Which of 12 crystals of space group Cmmm has a density of 10.154 g/cm³, within 0.400 g/cm³? To answer this, the density is calculated for one candidate at a time with WC in SIESTA 5.4.2.

The table below gives the mean atomic mass of each candidate, which is available in advance.

```
candidate  mean atomic mass (u)
Ti3VO8                     26.9
Ti3NbO8                    30.4
Ta5MoC6                    89.4
ZrTiS4                     44.6
LuTaO4                     70.0
Ta5CrC6                    85.7
ZrTiSe4                    75.8
AgMo3                      98.9
Ta3Nb                     158.9
AgW3                      164.8
VWO4                       49.8
Ta5WC6                     96.7
```

Previous results show a trend within crystals of space group Cmmm: a higher mean atomic mass mostly goes with a higher density. The search uses this to choose.

The first candidate is ZrTiS4, with a calculated density of 3.547 g/cm³. Because the last result is too low, AgMo3 is chosen next for its higher mean atomic mass, 98.9 u. It yields 10.373 g/cm³. This crystal is therefore the one sought, and the search ends.